**Screening of crystals of 5 elements by density**

We search 12 crystals of 5 elements for a density of 4.94 g/cm³, within 0.10 g/cm³, calculating one candidate at a time with r2SCAN in VASP.

The known mean atomic mass of the candidates is as follows.

\begin{tabular}{lrr}
\hline
candidate & structure & mean atomic mass (u) \\
\hline
Cd2GeSnAsP3 & Cm & 73 \\
LaLuCu2Te2O2 & P4mm & 91 \\
Ni6IrRuSi6Ge2 & R3 & 60 \\
Al2In2SbAs2P & Cmmm & 73 \\
Al2Ga3InAs3N3 & P31m & 54 \\
ScAlGa3InN6 & R3 & 40 \\
TiSi2Ge4SnO16 & Pmm2 & 32 \\
Al8SiCS2N4 & Amm2 & 24 \\
BaSrZrTiO6 & Pmm2 & 46 \\
AlGa2In2AsP4 & Cm & 59 \\
AlGa2InP2N2 & P2 & 46 \\
MgZnSi2GeO8 & Cm & 27 \\
\hline
\end{tabular}

The choice is guided by earlier results for crystals of 5 elements, in which a higher mean atomic mass mostly coincides with a higher density.

1. A first calculation for AlGa2In2AsP4 gives 4.34 g/cm³.
2. The result falls short of the target. The next candidate therefore has a higher mean atomic mass: Cd2GeSnAsP3 (73 u), which gives 4.92 g/cm³.

With a result inside the tolerance, this is the crystal sought, found after two runs.